Using UPET 0.3.1 and PET-OMat-S, a series of runs was performed on Ti3Te4 (C2/m) to locate the biaxial strain in the (001) plane at which its mean nearest-neighbour distance equals 2.753 Å within 0.001 Å. Only the following settings can be computed: -1, -0.5, 0, +0.5 and +1 %.

A first calculation at 0 % gives a value of 2.761 Å. So far the value is too high. It is known that stretching a crystal usually moves its atoms apart. The search therefore continues with -1 %, and the result is 2.753 Å. The result is within the tolerance, so no further runs are needed. The search required two runs in total.